This search determines the biaxial strain in the (100) plane that brings the volume per atom of ZrTi3O8 (C222) to 12.326 Å³, within 0.030 Å³. Calculations use PET-OMat-S and are performed in UPET. Runs are available only at the following settings: -2.4, -1.2, 0, +1.2 and +2.4 %.

The initial calculation at −2.4 % yields 12.168 Å³.

As stretching a crystal usually gives it more volume, a value that is too low indicates on which side to continue. The next run uses −1.2 % and yields 12.305 Å³. The tolerance is met. No further runs are made.